**Finding the biaxial strain in the (100) plane at which K4AgAuBi2 (C2/m) reaches a target volume per atom**

Target: a volume per atom of 33.96 Å³ for K4AgAuBi2 (C2/m), within 0.04 Å³. Setting to vary: biaxial strain in the (100) plane. Each value is calculated with PBE+D3(BJ) in CP2K. The setting is limited to a fixed set. It can take -1, -0.5, 0, +0.5 and +1 %, and nothing in between.

At −1 %, the first run gives 33.76 Å³.

So far the value is too low. Physics helps here: stretching a crystal usually gives it more volume. The next run therefore uses −0.5 % and gives 33.96 Å³.

This meets the target of 33.96 Å³. The search took two runs.